Which of 12 crystals of space group C2/m that contain sulfur has a density of states near the Fermi level of 0.37 states/eV per atom, within 0.02 states/eV per atom? To answer this, the density of states near the Fermi level is calculated with PBEsol in VASP for one candidate after another. Earlier calculations give the mean nearest-neighbour distance of each candidate, as listed below.

| candidate | mean nearest-neighbour distance (Å) |
|---|---|
| VMo2S4 | 2.372 |
| LiCuAgS2 | 2.418 |
| Mo2S3O3 | 2.047 |
| Ti2FeSe2S2 | 2.348 |
| Hf3S4 | 2.527 |
| Li2VCoS4 | 2.343 |
| Li2VNiS4 | 2.355 |
| Zn4SnSe4S | 2.579 |
| Fe3S4 | 2.193 |
| Ti2FeS4 | 2.294 |
| Li2VFeS4 | 2.347 |
| Sb2S5 | 2.425 |

In earlier results for crystals of space group C2/m that contain sulfur, the mean nearest-neighbour distance and the density of states near the Fermi level mostly move in opposite directions, so that a larger mean nearest-neighbour distance tends to mean a lower density of states near the Fermi level. The candidates are picked with this in mind.

The first candidate is Li2VNiS4, and its density of states near the Fermi level comes out at 0.56 states/eV per atom. That is too high. A candidate with a larger mean nearest-neighbour distance is needed, so Hf3S4 (2.527 Å) comes next and gives 0.36 states/eV per atom. This is the crystal the search was looking for.